**Matching a desired minimum direct gap among crystals that contain aluminium**

This search aims to find which of 11 crystals that contain aluminium reaches a minimum direct gap of 5.4 eV, to within 0.2 eV. The calculations use PBE+D3(BJ) in Quantum ESPRESSO, one crystal after another. The crystal structures used here had previously been brought to equilibrium with PBE.

The table below lists the mean atomic mass of each candidate, which is already known.

\begin{tabular}{lr}
\hline
candidate & mean atomic mass (u) \\
\hline
Al2InP3 (Pmm2) & 43.6 \\
AlN (wurtzite) & 20.5 \\
LaAl2BiO6 (R32) & 49.8 \\
AlInCu2O4 (P-3m1) & 41.6 \\
Al4Sb2AsP (Pm) & 57.2 \\
AlPO4 (P2\_1) & 20.3 \\
Al3GaSb2P2 (P-4m2) & 57.0 \\
AlGaIn2Se6 (Cm) & 80.0 \\
GaAlSb2 (P-4m2) & 85.1 \\
K2NaAlF6 (Fm-3m) & 24.2 \\
NaAlO2 (R-3m) & 20.5 \\
\hline
\end{tabular}

Past results for crystals that contain aluminium suggest that a higher mean atomic mass mostly comes with a smaller minimum direct gap. The search leans on that tendency when picking candidates.

For AlInCu2O4, the first crystal tried, the result is 1.2 eV. Since the value is below the target, the search moves to a crystal with a lower mean atomic mass, namely AlN (20.5 u), which gives 4.1 eV. The result falls short, which calls for a crystal with a lower mean atomic mass. The choice falls on AlPO4, at 20.3 u, and the calculation gives 5.4 eV. That falls inside the tolerance, so this is the crystal the search set out to find.